Finding the biaxial strain in the (100) plane that gives RbN3 (P4/mmm) a chosen mean nearest-neighbour distance

Calculations with r2SCAN+D3(BJ) in VASP seek the biaxial strain in the (100) plane at which the mean nearest-neighbour distance of RbN3 (P4/mmm) equals 1.6466 Å, within 0.0010 Å. The possible settings are -1.5, 0, +1.5 and +3 %. Values between them were not calculated.

A first calculation at 0 % yields 1.6529 Å.

So far the value was too high. The search moved to -1.5 % because stretching a crystal usually moves its atoms apart. This run gave 1.6462 Å. The result lies within the tolerance. No further runs were needed.